# Searching among crystals of space group Pbam that contain oxygen for a target lattice parameter a

Here we search 10 crystals of space group Pbam that contain oxygen for a lattice parameter a of 7.025 Å within 0.030 Å. We run PET-OMat-S calculations in UPET 0.3.1, one candidate after the other. To guide the search we use the mean atomic mass, already known for each candidate and listed below.

\begin{tabular}{lr}
\hline
candidate & mean atomic mass (u) \\
\hline
Ca2SnO4 & 37.55 \\
Mg2SnO4 & 33.05 \\
Ca2Cr2O5 & 29.35 \\
Cd2SnO4 & 58.22 \\
Nb2O5 & 37.97 \\
Pb3O4 & 97.94 \\
Ta2O5 & 63.13 \\
Sr2PbO4 & 63.78 \\
KCO2 & 20.78 \\
V2O5 & 25.98 \\
\hline
\end{tabular}

Among crystals of space group Pbam that contain oxygen, a higher mean atomic mass has mostly gone with a larger lattice parameter a in earlier results. This tells us where to look first. The first candidate is Ca2SnO4, and its lattice parameter a comes out as 5.802 Å. That is too low, so we turn to a crystal with a higher mean atomic mass: Pb3O4, with 97.94 u. It gives 7.020 Å. This crystal meets the target of 7.025 Å within the tolerance, so it is the one we were looking for. The search took two runs.